Target density of Pb2SeS (P4/mmm): search over pressure

At which pressure does the density of Pb2SeS (P4/mmm) reach 7.988 g/cm³, within 0.030 g/cm³? Calculations with PBE in ABINIT answer this. No settings other than 0, 1, 2, 3 and 4 GPa are available for runs.

A first run at 0 GPa yields 7.616 g/cm³. The current value is too low. It is known that pressure raises the density. The next setting is therefore 2 GPa, giving 7.903 g/cm³. The last two runs, joined by a straight line, put the target at about 2.6 GPa. The run at 3 GPa, nearest available, gives 8.037 g/cm³. Between the neighbouring settings 2 GPa and 3 GPa the result passes 7.988 g/cm³ without either coming within the tolerance. The nearest result is 8.037 g/cm³, for 3 GPa. A straight line between the two gives the target at about 2.6 GPa.